# Search among crystals of three elements for a target effective hole mass

The target was an effective hole mass of 1.255 mₑ, within 0.040 mₑ, among 13 crystals of three elements. Calculations used r2SCAN in VASP, one candidate at a time.

Each candidate's band gap, as obtained in earlier calculations, is given in the following table.

| candidate | band gap (eV) |
|---|---|
| CsZnP (P-6m2) | 1.13 |
| K2MgI4 (I4/mmm) | 3.05 |
| Al5As4P (R3m) | 1.74 |
| YGaO3 (P6_3/mmc) | 3.22 |
| ScIn5N6 (P31m) | 0.99 |
| Cd2AsP3 (C2) | 0.91 |
| ScInN2 (I4_1/amd) | 1.88 |
| HfSiO4 (R-3m) | 2.20 |
| TiCoSb (half-Heusler) | 1.18 |
| TlAgTe (P4/nmm) | 0.73 |
| CaCu2O2 (I4_1/amd) | 1.72 |
| Si4Ge5Sn (Imm2) | 0.46 |
| Ga2InN3 (R3) | 1.19 |

Earlier results for crystals of three elements showed that those with a larger band gap mostly had a larger effective hole mass. This trend guided the choice of candidates. For ScIn5N6, the first candidate, the result was 0.423 mₑ. Since the value fell short of the target, K2MgI4 was chosen for its larger band gap of 3.05 eV. Its result was 1.257 mₑ. With this result inside the tolerance, the crystal was identified and no further candidates were examined. The search used two runs.